At which biaxial strain in the (001) plane does the minimum optical phonon frequency of GeN2 (Pa-3) come to 220.59 cm⁻¹, within 0.50 cm⁻¹? We answer this with calculations using r2SCAN in the unnamed plane-wave code. The setup permits runs at 0, +0.5, +1 and +1.5 %. No intermediate or further settings enter the calculation.

At 0 %, the first calculation yields 226.90 cm⁻¹.

An extreme setting opens the search, and its result exceeds the target. The remaining candidates therefore all lie on one side. The protocol now runs +0.5 % and records 223.81 cm⁻¹.

The last two runs define a line that meets the target at roughly +1.02 %. We take the nearest setting, +1 %, and get 220.55 cm⁻¹.

This is close enough to the target of 220.59 cm⁻¹, and the protocol ends after three runs.